The maximum zone-centre phonon frequency without LO shift was to come to 1126.2 cm⁻¹, within 40.0 cm⁻¹, for one of 14 crystals of space group Amm2. The candidates were calculated singly with PET-OMat-S in UPET.

Each candidate's mean atomic mass, known beforehand, is given in the table below.

```
candidate    mean atomic mass (u)
NiCuBC                      36.27
Zr2NiPt                    109.06
SiPN3                       20.22
TiAl4Ni                     35.75
Zr3HfCN3                    63.27
Ga3AlAs4                    66.98
Co3Cu3W2                    91.89
Hf2Si2Ge3C                  80.38
MnWB2                       65.10
Zr3Ta3Sb4                  130.36
NiPtIr2Si4                  93.82
Mg6SnAs                     42.43
Ta2Co4Si3Ge                 75.45
TiNb5AlRu7                  89.06
```

Earlier results for crystals of space group Amm2 showed that those with a higher mean atomic mass mostly had a lower maximum zone-centre phonon frequency without LO shift. This guided the choice of candidates. The search began with TiNb5AlRu7, which gave 322.1 cm⁻¹. This was too low, so a crystal with a lower mean atomic mass came next: SiPN3, whose mean atomic mass was 20.22 u. It gave 1114.0 cm⁻¹. The crystal sought had been found, after two runs.